The question is which of 12 crystals of four elements has a Debye temperature of 161.6 K within 20.0 K. To answer it, we calculate the Debye temperature with PET-OMAD-S in UPET 0.3.1, taking the candidates one by one.

From earlier calculations we already know the volume per atom of each candidate, as listed in the following table.

```
candidate,volume per atom (Å³)
Mg2Zn2TeS3 (P3m1),23.018
LiZr4CuSb6 (I-42m),21.745
Ti6GaSiB (P-6),14.573
Pb8TeSeS6 (R-3m),26.948
TaNb2V2N5 (R3m),9.731
GaIn3Te3Se (Immm),26.909
PdPtSiGe (Pm),15.364
ZrNb2Mo3N6 (P3m1),10.415
AlGaSbAs (R3m),25.622
W2MoS8O (Cmmm),25.865
GaInCdTe4 (I-4),32.592
ZrHf6InN8 (Fm-3m),11.588
```

For crystals of four elements, earlier results suggest that the volume per atom and the Debye temperature tend to move in opposite directions: a larger volume per atom mostly comes with a lower Debye temperature. This helps us choose among the candidates. The search opens with ZrHf6InN8, whose calculated Debye temperature is 493.1 K. Since the result is too high, GaIn3Te3Se comes next. Its volume per atom of 26.909 Å³ is larger. The calculation gives 187.5 K. A linear estimate from the last two results places the target near a volume per atom of 28.207 Å³. Among those left, Pb8TeSeS6 comes closest with 26.948 Å³, and the calculation gives 197.9 K. The rule of thumb fails for Pb8TeSeS6, whose result lies further from the target, and this reminds us that the volume per atom is not the only influence. We carry on with the search. Since the result is too high, GaInCdTe4 comes next. Its volume per atom of 32.592 Å³ is larger. The calculation gives 174.1 K. Since this is within the tolerance of the target, this crystal is the one we were looking for.